# Determination of the pressure required for a target mean nearest-neighbour distance in FeNi3Si2 (P-3m1)

For FeNi3Si2 (P-3m1), the pressure required to bring the mean nearest-neighbour distance to 2.3237 Å, within 0.0020 Å, was established by a series of PBE calculations with VASP. The search is limited to the values 0, 3, 6 and 12 GPa, at which calculations can be performed.

The search was started at 12 GPa, where 2.3014 Å was found. The value obtained so far was too low. Since pressure usually brings the atoms closer together, the search moved to 6 GPa, which gave 2.3196 Å. The last step went in the right direction but not far enough, so 0 GPa was tried next. It gave 2.3409 Å. The runs at 0 GPa and 6 GPa lie on either side of the target. An intermediate setting, 3 GPa, was therefore used, and 2.3298 Å was obtained. Although the target of 2.3237 Å is bracketed by the results for the neighbouring settings 3 GPa and 6 GPa, both deviate from it by more than the tolerance. The best agreement is found for 6 GPa, with 2.3196 Å. By linear interpolation, the target would be reached at roughly 4.8 GPa.

The runs described above are summarized below in chronological order.

| pressure (GPa) | mean nearest-neighbour distance (Å) |
|---|---|
| 12 | 2.3014 |
| 6 | 2.3196 |
| 0 | 2.3409 |
| 3 | 2.3298 |